The question addressed here is which of 12 crystals of space group P3m1 that contain selenium reaches a transverse speed of sound of 1.769 km/s, with a tolerance of 0.030 km/s. It is answered by calculating the transverse speed of sound with PBEsol in VASP, candidate by candidate. The following table lists the mean nearest-neighbour distance of the candidates, taken from previous calculations.

\begin{tabular}{lr}
\hline
candidate & mean nearest-neighbour distance (Å) \\
\hline
Cd2HgSeS2 & 2.5497 \\
MgCdSe2 & 2.5916 \\
CdSn2Te2Se & 3.0017 \\
MgZnSe2 & 2.4745 \\
Zn3CdTe2Se2 & 2.5377 \\
Be2Cd2TeSe3 & 2.3843 \\
MgHgSe2 & 2.6014 \\
CdSnPbSe3 & 2.9156 \\
Zn4Se3S & 2.3940 \\
ZnHgSe2 & 2.5028 \\
Mg2SeS & 2.4872 \\
BeCd3TeSe3 & 2.5075 \\
\hline
\end{tabular}

Among crystals of space group P3m1 that contain selenium, earlier results indicate that a larger mean nearest-neighbour distance mostly goes with a lower transverse speed of sound. The choice of candidates follows this trend.

CdSnPbSe3 is taken as the starting candidate, and its transverse speed of sound is found to be 1.820 km/s.

With the value too high, CdSn2Te2Se is chosen next for its larger mean nearest-neighbour distance of 3.0017 Å. The calculation returns 1.765 km/s.

The deviation from the target is within the tolerance, which identifies this crystal as the one sought.